# Search for a target degree of spin polarisation near the Fermi level among crystals of space group C2/m

The search seeks, among 12 crystals of space group C2/m, one with a degree of spin polarisation near the Fermi level of 58.89 % to within 3.00 %, calculating each candidate in turn with PBE in SIESTA. Earlier calculations provide the mean nearest-neighbour distance for every candidate, as shown below.

```
candidate   mean nearest-neighbour distance (Å)
CoPt2Rh                                  2.6972
Ca2VPtO6                                 2.0546
FeNi3                                    2.4866
CoPd2Rh                                  2.6877
CoRhIr2                                  2.6452
Sr2HfRuO6                                2.1277
Fe4NiPd2Pt                               2.6227
Co2IrRu                                  2.5901
CoNi2Rh                                  2.5218
FePt3                                    2.7166
Fe3CoPt4                                 2.6772
CoAu2Rh                                  2.7564
```

Among crystals of space group C2/m, a larger mean nearest-neighbour distance has mostly gone with a lower degree of spin polarisation near the Fermi level in earlier results. The choice of candidates follows this rule. Calculation begins with FePt3, whose degree of spin polarisation near the Fermi level is 31.98 %. Too low, so the search turns to a smaller mean nearest-neighbour distance, choosing FeNi3 (2.4866 Å), which gives 72.99 %. The last two results, joined by a straight line, point to a mean nearest-neighbour distance near 2.5657 Å. Among those left, Co2IrRu at 2.5901 Å is closest, and it gives 10.11 %. From the last two results, a linear estimate gives a mean nearest-neighbour distance of about 2.5098 Å. The closest candidate left is CoNi2Rh (2.5218 Å), which gives 57.83 %. This meets the target of 58.89 % within the tolerance, so the crystal is the one looked for.